Using r2SCAN+D4 in the unnamed code, we compute the surface energy of 12 films that contain sulfur one by one until a candidate reaches 0.513 J/m² within 0.010 J/m².

Earlier calculations give the following values of mean nearest-neighbour distance for the candidates.

```
candidate	crystal structure	film	mean nearest-neighbour distance (Å)
Zn2Cd2SeS3(11-20)	R3m	4.0 Å	2.345
MgCdS2(11-20)	P3m1	4.0 Å	2.392
AgGaS2(110)	I-42d	10.2 Å	2.303
Cu2SiS3(110)	Cmc2_1	16.3 Å	2.152
Cd2SeS(110)	I-42d	8.4 Å	2.517
Ag2S3(100)	Fdd2	6.0 Å	2.218
ZnBe3TeSe2S(010)	Cm	3.8 Å	2.139
MgCdHg3S5(100)	Imm2	8.3 Å	2.462
Ga4CdBi4S(010)	R3m	6.6 Å	2.624
CdS(10-10)	wurtzite	10.7 Å	2.480
CaCu2S2(11-20)	P-3m1	11.5 Å	2.387
In2S3(10-10)	R-3c	5.7 Å	2.423
```

The choice of candidates follows a trend seen in earlier results for films that contain sulfur. In these, a larger mean nearest-neighbour distance usually comes with a lower surface energy.

For Cd2SeS(110), the first candidate, the calculation gives 0.490 J/m². This is too low, so we turn to a crystal with a smaller mean nearest-neighbour distance: CdS(10-10), with a mean nearest-neighbour distance of 2.480 Å, gives 0.512 J/m². This makes it the crystal sought, and the search stops here.